**Pd (fcc): finding the biaxial strain in the plane normal to [111] that gives the wanted shortest interatomic distance**

At what biaxial strain in the plane normal to [111] does the shortest interatomic distance of Pd (fcc) come to 2.761 Å within 0.001 Å? I determined this with r2SCAN calculations in the unnamed code. The available runs cover 0, +0.42, +0.83, +2.08 and +2.5 % and nothing in between.

At 0 % the result is 2.765 Å. My first run used a setting at one end of the available range, and the value came out too high. That left only the settings on one side. I ran +0.83 % next, and it gave 2.758 Å. By a linear estimate from the last two runs, the target lies near +0.47 %. I run the closest available setting, +0.42 %, and get 2.762 Å. This lies close enough to the target of 2.761 Å, and I stopped after three runs.